Finding a crystal of the required bulk modulus among crystals of four elements

We are looking for a crystal with a bulk modulus of 27.19 GPa, give or take 2.00 GPa, among 12 crystals of four elements. Each candidate is calculated in turn with MACE-MPA-0+D3(BJ), using MACE 0.3.16.

From earlier work, the mean nearest-neighbour distance of each candidate is as follows.

| candidate | mean nearest-neighbour distance (Å) |
|---|---|
| In5Sb2AsP2 (R3m) | 2.6307 |
| Al3Ga2As3P2 (R3m) | 2.4041 |
| AgBiSbI (R3m) | 2.9453 |
| In5SbAs2P2 (R3m) | 2.6102 |
| HfPtSe3S (Pm) | 2.5024 |
| LiAlCd2Te4 (I-42m) | 2.6883 |
| ScSb3Te2Se4 (R3m) | 2.8471 |
| ScAl2GaO6 (R3) | 1.9017 |
| InSb3Te3Se3 (Cm) | 2.8608 |
| Ti4SN4O (Cm) | 1.9138 |
| Cs2BaPbCl6 (P4/mmm) | 3.1187 |
| GaInAsN (Cm) | 2.1384 |

For crystals of four elements, earlier data show a lower bulk modulus mostly accompanying a larger mean nearest-neighbour distance. That trend informs which candidate comes next. First up is ScAl2GaO6, which gives 210.69 GPa. As the result is above the target, the next candidate should have a larger mean nearest-neighbour distance. Cs2BaPbCl6, at 3.1187 Å, comes out at 21.08 GPa. The last two results, joined by a straight line, point to a mean nearest-neighbour distance of about 3.0795 Å. Running AgBiSbI (2.9453 Å), the nearest remaining, gives 25.90 GPa. This crystal meets the target of 27.19 GPa, so no further candidates need checking.